Locating the biaxial strain in the (0001) plane at which GaFe3 (P6_3/mmc) reached the desired net spin moment per atom

Calculations with PBEsol in GPAW with local orbitals were made to find at which biaxial strain in the (0001) plane the net spin moment per atom of GaFe3 (P6_3/mmc) would come to 1.545 μB, with a tolerance of 0.005 μB. No settings other than -1.5, 0, +1.5 and +3 % could be used for the runs.

A first run was made at 0 %. It gave 1.518 μB. The value was too low. Since one run alone did not indicate the direction, a second one followed at +1.5 %, giving 1.548 μB. Since the value was within the tolerance, the search concluded, having required two runs in all.